This search looks for the biaxial strain in the (100) plane that gives MgWS4 (P2/c) a density of 4.61 g/cm³, to within 0.01 g/cm³. Each run is an r2SCAN calculation in the unnamed code. The possible settings are -4.5, -3, -1.5 and 0 %. Values between them were not calculated.

The first run, at -4.5 %, gives 4.73 g/cm³. The last result was too high. In general, stretching a crystal usually lowers its density. This led to -1.5 % as the next setting, with a result of 4.60 g/cm³. The value is within the tolerance of the target, so the search stopped.